Question: at which pressure does the lattice parameter a of BP (wurtzite) reach 3.1479 Å, within 0.0030 Å? Calculations with PBEsol in the unnamed code are used to find out. The available settings are 0, 2.5, 5, 7.5 and 10 GPa, and no others can be run.

Beginning with 0 GPa, the value comes out at 3.1793 Å. So far the value is too high. Known from physics: pressure usually shortens the lattice parameters. Next run uses 2.5 GPa and gives 3.1640 Å. Straight-line estimate: 5.1 GPa. The run at 5 GPa, nearest to it, yields 3.1495 Å. That is within the tolerance of the target, so the search stops here.